Which biaxial strain in the (001) plane gives the target maximum zone-centre phonon frequency without LO shift in Cu2GeSe3 (Imm2)

At which biaxial strain in the (001) plane does the maximum zone-centre phonon frequency without LO shift of Cu2GeSe3 (Imm2) reach 261.1 cm⁻¹, to within 0.4 cm⁻¹? Calculations with PBEsol in the unnamed plane-wave code answer this. Runs are possible only at -1, -0.5, 0, +0.5 and +1 %.

First run at -1 %: the result is 267.4 cm⁻¹.
Since the first run sat at the edge of the available settings and its value was too high, the remaining settings all lie on one side. Of these, -0.5 % is tried next and gives 265.4 cm⁻¹.
Drawing a straight line through the last two results puts the target near +0.57 %. At +0.5 %, the nearest available, the value is 261.3 cm⁻¹.
That meets the target of 261.1 cm⁻¹ within the tolerance, so no further runs are needed.